The task is to find, among 9 crystals of space group R-3m, a crystal whose mean nearest-neighbour distance is 2.862 Å. A deviation of 0.060 Å is allowed. The calculations use SevenNet-0 in SevenNet 0.13.0, one crystal after another.

The mean atomic mass of each candidate is already known. It is listed below.

| candidate | mean atomic mass (u) |
|---|---|
| Mg4Zn3O7 | 29 |
| CsLaCl4 | 69 |
| Sr2IN | 79 |
| Ba4TlCdSn2 | 138 |
| Ba4CdHgSn2 | 137 |
| TiMoN2 | 43 |
| Cs2LiCoF6 | 45 |
| KHF2 | 20 |
| Al4Ni | 33 |

For crystals of space group R-3m, earlier results link the two properties: a higher mean atomic mass mostly comes with a larger mean nearest-neighbour distance. This tells us which candidate to try.

Start with Ba4CdHgSn2. Its mean nearest-neighbour distance is 3.654 Å. The value exceeds the target. Next is Sr2IN, with a lower mean atomic mass, namely 79 u. The calculation gives 2.879 Å. The search ends here, since this crystal is the one we looked for.